# Tuning the band gap of Al6Sb2As3P (Cm) by pressure

For Al6Sb2As3P (Cm) I look for the pressure that brings the band gap to 0.55 eV within 0.02 eV. The runs are PBE calculations done in SIESTA. Calculations can be done at 0, 2, 4 and 8 GPa and at no other settings.

Beginning with 2 GPa, I get 0.80 eV. This lies too high, but from one point I cannot tell which way the setting should move. A second run at 0 GPa gives 0.89 eV.

The linear estimate through the last two points is 7.6 GPa. Taking the nearest available setting, 8 GPa, I obtain 0.55 eV. This meets the target of 0.55 eV within the tolerance, so no further run is needed.